Which of 10 crystals of space group P-3m1 that contain tin has a density of 10.37 g/cm³, within 0.20 g/cm³? We calculate the density with r2SCAN in the unnamed code, one candidate at a time.

Each candidate's mean atomic mass is known in advance and appears in the table.

| candidate | mean atomic mass (u) |
|---|---|
| Ba3Ti2SnO9 | 51 |
| AuRhSn2 | 134 |
| Zr3SnPb2O9 | 63 |
| NiAuSn2 | 123 |
| Ba3ZrSn2O9 | 59 |
| Ba3HfSn2O9 | 65 |
| Cs2RbSn3I9 | 123 |
| SnPb2Se3 | 128 |
| AgSn | 113 |
| Ba3TiSn2O9 | 56 |

Among crystals of space group P-3m1 that contain tin, earlier results show that the density is mostly higher when the mean atomic mass is higher. This guides our choice of candidate. The first candidate is Ba3ZrSn2O9, and its density comes out as 6.83 g/cm³. The result is below the target. Following the rule of thumb, we move to a higher mean atomic mass and choose NiAuSn2 (123 u), which gives 10.48 g/cm³. This crystal matches the target closely enough, and the search is complete.